A search over pressure for a target minimum direct gap of KSi2BO6 (P2_12_12_1)

We determine the pressure for which the minimum direct gap of KSi2BO6 (P2_12_12_1) equals 7.53 eV within 0.02 eV, and we do so by running HSE03 calculations in VASP. Before these calculations, we relax the crystal structures with r2SCAN. The calculations are possible at 0, 1.5, 3 and 4.5 GPa and at no other setting.

We begin with a run at 0 GPa, which gives 7.12 eV.

I start at one end of the range, and the result falls short. This leaves settings on one side only. With 3 GPa, the value becomes 7.40 eV.

Drawing a straight line through the last two results, we place the target at about 4.4 GPa. At 4.5 GPa, the nearest setting we can use, the result is 7.53 eV.

This meets the target of 7.53 eV within the tolerance, and the search finishes after three runs.